Among 10 crystals of four elements, we look for one with a formation energy of -1.070 eV/atom, within 0.050 eV/atom. We calculate candidates one by one with LDA in CP2K. Earlier calculations give the volume per atom of each candidate:

```
candidate   structure  volume per atom (Å³)
AlGaInTe3        C2/m                  25.8
In6As4PN           Pm                  24.7
ZrTiCo2P2       P-4m2                  13.7
ScAl3Ga2N6         Cm                  11.1
ScGaIn2O6          R3                  11.4
ZrMoPI           Pmm2                  20.6
YScIn2N4         P2/m                  12.4
AlGaIn2P4       P-4m2                  22.2
ZnCd2Br4F2       Pmmm                  27.4
Mg4Te2SeS        Amm2                  28.3
```

For crystals of four elements, earlier results link a larger volume per atom to a higher formation energy in most cases. We let this steer the search.

We start with In6As4PN, whose formation energy comes out at -0.134 eV/atom. We need a lower value, so we choose ZrTiCo2P2, with a smaller volume per atom of 13.7 Å³. Its result is -1.086 eV/atom. This is the crystal we are looking for, so the search stops here.